### Crystals of space group P31m: a search by band gap

We search 14 crystals of space group P31m for one with a band gap of 1.185 eV, allowing 0.100 eV either way. Each candidate is calculated on its own, with r2SCAN in GPAW 26.7.0. Keep in mind that the structures were first relaxed with PBE, and only then were the values calculated with another method. The table below lists the mean atomic mass of each candidate, which we already know.

```
candidate      mean atomic mass (u)
Mg2Zn3SnSe3S3                    58
TaSi5C6                          33
Al3GaIn2N6                       39
Al6AsP5                          33
Al2GaB3P3N3                      24
Al6As5P                          47
Si5SnC6                          28
Cd2BiAsTe6                      127
AlGa2In3As3P3                    69
Cd2BiAsSe6                       98
Si5GeC6                          24
TiSi5C6                          22
Ta2NbSi9C12                      35
Al3Ga2InP6                       43
```

Earlier results tell us something useful about crystals of space group P31m: when the mean atomic mass is higher, the band gap is mostly smaller. This guides which candidate we pick.

1. We start with Al6AsP5. Its band gap comes out as 2.263 eV.
2. Too high. So we look for a higher mean atomic mass and choose AlGa2In3As3P3, at 69 u. Its result is 0.456 eV.
3. If we draw a straight line through the last two results, the target falls at a mean atomic mass of about 54 u. The closest remaining candidate is Mg2Zn3SnSe3S3 (58 u), which gives 1.145 eV.

This crystal matches the target of 1.185 eV, so we are done after three runs.